## Finding a match in bulk modulus among crystals of space group Pa-3

Here's a search through 8 crystals of space group Pa-3 for a bulk modulus of 46.78 GPa (tolerance 4.00 GPa). Each bulk modulus is a PBE calculation in the unnamed plane-wave code, done one candidate at a time.

Earlier calculations give the following mean nearest-neighbour distance for the candidates:

```
candidate  mean nearest-neighbour distance (Å)
OsS2                                    2.3077
MnTe2                                   2.7537
PdSe2                                   2.4993
RuS2                                    2.2667
FeS2                                    2.2156
PtTe2                                   2.7542
MoTe2                                   2.7927
RuTe2                                   2.6754
```

Looking at earlier results for crystals of space group Pa-3, those with a larger mean nearest-neighbour distance tend to have a lower bulk modulus. I used that to pick candidates.

First up: FeS2, with a bulk modulus of 157.09 GPa. Since the result is above the target, I picked a crystal with a larger mean nearest-neighbour distance, MnTe2 with 2.7537 Å, and got 46.82 GPa. It's within the tolerance, so this is the one. Total: two runs.